I look for the pressure at which the lattice parameter a of Al2GaBN4 (P3m1) comes to 2.978 Å, within 0.003 Å, using PBEsol in VASP 6.6.1. Runs were possible only at 0, 3, 6, 9 and 12 GPa, so the answer is limited to these settings.

At 6 GPa, the first result is 2.986 Å.

Because pressure usually shortens the lattice parameters and the current value is too high, the next setting to try is 9 GPa. It gives 2.973 Å. Between 6 GPa and 9 GPa there is no further setting to try, and the target of 2.978 Å lies between their results. Neither result is within the tolerance, so I report the closer one, 9 GPa, with 2.973 Å. Linear interpolation suggests the target would be reached at about 7.8 GPa.